We want the pressure at which GaIn3Te2Se2 (F222) has a lattice parameter a of 6.8617 Å, give or take 0.0080 Å, and find it with r2SCAN in VASP. The runs are restricted to 0, 1.5, 3 and 4.5 GPa. No other settings can be used.

The search begins with a run at 1.5 GPa, giving 6.9563 Å.

So far the result is too high, and we know that pressure usually shortens the lattice parameters. That points to 4.5 GPa as the next setting. It gives 6.8599 Å.

That is close enough to the target of 6.8617 Å, and the search stops after two runs.